**Finding the biaxial strain in the (0001) plane that gives Sr6GaN5 (P6_3/mcm) a target density**

Which biaxial strain in the (0001) plane brings the density of Sr6GaN5 (P6_3/mcm) to 4.26 g/cm³, within 0.01 g/cm³? The answer is sought with SevenNet-l3i5+D3(BJ) in SevenNet 0.13.0. Calculations are available only at the following settings: 0, +1, +2 and +3 %.

We start at 0 % and obtain 4.47 g/cm³. So far the result is too high. It is known that stretching a crystal usually lowers its density. The search therefore continues with +2 % and obtains 4.33 g/cm³.

From the last two runs, a linear estimate gives about +3.0 %. The closest available setting, +3 %, yields 4.26 g/cm³. This lies within the tolerance of the target, so the search ends after three runs.